Among 9 point defects in crystals that contain antimony, we look for one with a change in volume per atom of -0.64 % within 0.08 %, calculating the change in volume per atom with PBEsol in VASP for one candidate at a time. For each candidate, the distance to the site's neighbours is already known from earlier calculations:

| candidate | crystal structure | defect | mean distance to neighbours (Å) |
|---|---|---|---|
| GaIn5Sb6 | Pm | 10% Sn | 2.8801 |
| Cu3SbSe4 | I-42m | Bi-doped, cell of 32 atoms | 2.7389 |
| Al4Sb2AsP | R3m | Zn-doped, cell of 32 atoms | 2.4596 |
| GaIn2Sb3 | Pm | Te-doped, cell of 24 atoms | 2.8892 |
| AlIn3Sb2As2 | C2 | 12.5% Si | 2.5539 |
| AlGa3Sb4 | R3m | Zn-doped, cell of 32 atoms | 2.5983 |
| Mg14SiSb | P-6m2 | 2.38% Li | 3.1259 |
| Mg3SbAs | Pm | Sn-doped, cell of 30 atoms | 2.8874 |
| Al4Sb3As | I-42m | 25% Pb | 2.9350 |

Earlier results for point defects in crystals that contain antimony show that those with a larger distance to the site's neighbours mostly have a larger change in volume per atom. This guides the choice of candidates.

1. We begin with Sn-doped Mg3SbAs, which gives 1.38 %.
2. The result is too high. A smaller distance to the site's neighbours points to GaIn5Sb6 with 10% Sn, with 2.8801 Å, and the calculation gives 0.97 %.
3. This is too high, so we turn to a crystal with a smaller distance to the site's neighbours: Bi-doped Cu3SbSe4, with 2.7389 Å, which gives 0.61 %.
4. Since the result is too high, the next candidate has a smaller distance to the site's neighbours. We choose Zn-doped AlGa3Sb4 (2.5983 Å) and obtain -0.58 %.

This crystal is the one the search looks for, so it ends here.